Matching the shear modulus to a target across crystals of three elements

Task: among 13 crystals of three elements, find one with a shear modulus of 105.3 GPa ± 4.0 GPa. Each candidate is calculated separately with PET-OMat-S in UPET 0.3.1. The mean nearest-neighbour distance of each candidate is known from earlier calculations:

<table>
<tr><th>candidate</th><th>structure</th><th>mean nearest-neighbour distance (Å)</th></tr>
<tr><td>Al3AuRu2</td><td>P4/mmm</td><td>2.595</td></tr>
<tr><td>TiCo4W</td><td>F-43m</td><td>2.470</td></tr>
<tr><td>ScInN2</td><td>P-6m2</td><td>2.169</td></tr>
<tr><td>SrMgGe</td><td>P-6m2</td><td>2.959</td></tr>
<tr><td>Si7SnC8</td><td>P3m1</td><td>1.906</td></tr>
<tr><td>NbAsI</td><td>Cm</td><td>2.628</td></tr>
<tr><td>Cu4AgRh</td><td>Cm</td><td>2.577</td></tr>
<tr><td>CaTi2S4</td><td>Imma</td><td>2.415</td></tr>
<tr><td>WTeO6</td><td>P2_1</td><td>1.921</td></tr>
<tr><td>CaAl2S4</td><td>spinel</td><td>2.499</td></tr>
<tr><td>HfMnGa2</td><td>Cmmm</td><td>2.731</td></tr>
<tr><td>Ga2Ni6P</td><td>P-62m</td><td>2.307</td></tr>
<tr><td>Ni5AgSn2</td><td>Amm2</td><td>2.600</td></tr>
</table>

Guide for the choice: in earlier results for crystals of three elements, the shear modulus was mostly lower where the mean nearest-neighbour distance was larger.

We start with CaTi2S4 and obtain 30.6 GPa. Too low, so next comes a crystal with a smaller mean nearest-neighbour distance: Si7SnC8, at 1.906 Å. It gives 150.4 GPa. A straight line through the last two results puts the target at a mean nearest-neighbour distance of about 2.098 Å. Nearest among the rest is ScInN2 (2.169 Å), which gives 62.3 GPa. A straight line through the last two results gives a target mean nearest-neighbour distance of about 2.041 Å. WTeO6, at 1.921 Å, is the closest one left and yields 105.0 GPa. The crystal fits the target 105.3 GPa. The search is finished.